Calculations with PBE in the unnamed code are run on 10 sheets that contain silicon, one after the other, until one has a band gap of 0.6 eV within 0.1 eV. The following table gives the mean nearest-neighbour distance of every candidate. The values come from earlier calculations.

| candidate | mean nearest-neighbour distance (Å) |
|---|---|
| MgSiTe3 | 2.7866 |
| HfVSiGeTe8 | 2.6933 |
| Si4SeS7 | 2.1594 |
| SiS2 | 2.1455 |
| MgSiSe3 | 2.5415 |
| Si3SnSe4S4 | 2.4288 |
| MgSiS3 | 2.3756 |
| SiSn3Se4S4 | 2.5150 |
| HfTiSiGeTe8 | 2.7134 |
| Si2Se3S | 2.2271 |

Earlier results for sheets that contain silicon show that those with a larger mean nearest-neighbour distance mostly have a smaller band gap. This guides the choice.

The first candidate is Si2Se3S. Its band gap comes out at 2.8 eV. This is too high. A crystal with a larger mean nearest-neighbour distance is next: SiSn3Se4S4, with 2.5150 Å. It gives 0.6 eV. This is the crystal sought. The search ends after two runs.